Calculations with PBE in GPAW tell us at which share of Se replaced by Te the lattice parameter b of Sn4Se3S5 (single layer) equals 13.491 Å within 0.020 Å. Only the settings 0, 33.3, 66.7 and 100 % are available for a run, and the search stays within them.

A first run at 66.7 % returns 13.232 Å.
The value is too low, but one run cannot tell us the direction. So we try 100 % and obtain 13.488 Å.
The search ends here, since the result matches 13.491 Å within the tolerance.